Among 9 mercury-doped crystals that contain arsenic, a crystal with a substitution energy of 1.364 eV within 0.050 eV is sought. The substitution energy is calculated for one candidate at a time, with PET-OMat-S in UPET. Earlier calculations give the change in volume per atom of every candidate, as listed in the following table.

```
candidate   crystal structure                      defect  change in volume (%)
BAs               zinc blende  Hg-doped, cell of 32 atoms                   5.5
Ga6Sb5As                 Pmm2  Hg-doped, cell of 24 atoms                   1.1
AlInAsP                  Pmm2  Hg-doped, cell of 32 atoms                   1.5
Cu6PtAs                 Fm-3m  Hg-doped, cell of 32 atoms                   1.6
Al2AsP                   P3m1  Hg-doped, cell of 36 atoms                   1.3
AlIn2As3                 Imm2  Hg-doped, cell of 30 atoms                   1.5
Al5SbAs4                  R3m  Hg-doped, cell of 40 atoms                   0.9
CdSiAs2                 I-42d  Hg-doped, cell of 40 atoms                   0.1
ZnCdSi2As4                I-4  Hg-doped, cell of 64 atoms                   0.7
```

A trend is known from earlier results for mercury-doped crystals that contain arsenic: a larger change in volume per atom mostly goes with a higher substitution energy. It is applied here to guide the choice. Calculation of the first candidate, Hg-doped Ga6Sb5As, yields 0.768 eV. As the last value lies below the target, Hg-doped Cu6PtAs, with a larger change in volume per atom of 1.6 %, follows. It yields 1.405 eV. This crystal is therefore the one sought, and the search ends after two runs.